For Sc5Al3N8 (Cmm2), the band gap is to be brought to 1.541 eV, within 0.080 eV, by varying the share of Al replaced by In. Calculations with r2SCAN in VASP supply the values. The crystal structures were relaxed beforehand with PBEsol. Results can be obtained at 0, 33.3, 66.7 and 100 %, but not at intermediate settings.

A first calculation at 66.7 % yields 1.766 eV. A second point is needed, as the first is too high and says nothing about the trend. At 100 % the value is 1.823 eV. That step moved away from the target, so the search turns to 33.3 %, on the opposite side. The result is 1.379 eV. No setting meets the tolerance. The target of 1.541 eV lies between the results for 33.3 % and 66.7 %, which are neighbouring settings, but neither result is close enough. The closer is 33.3 %, with 1.379 eV. A straight line between the two results reaches the target at about 47 %.